Effect of pressure on the volume per atom of Nb (bcc)

At which pressure does the volume per atom of Nb (bcc) reach 17.508 Å³, within 0.080 Å³? Calculations with r2SCAN in the unnamed code answer this question. For this search, the permitted settings are 0, 5, 10, 15 and 20 GPa and no others.

At 0 GPa, the first run gives 17.997 Å³. Because pressure lowers the volume per atom, a value that is too high calls for a move toward 5 GPa. The run there gives 17.505 Å³. With this, the search is complete after two runs.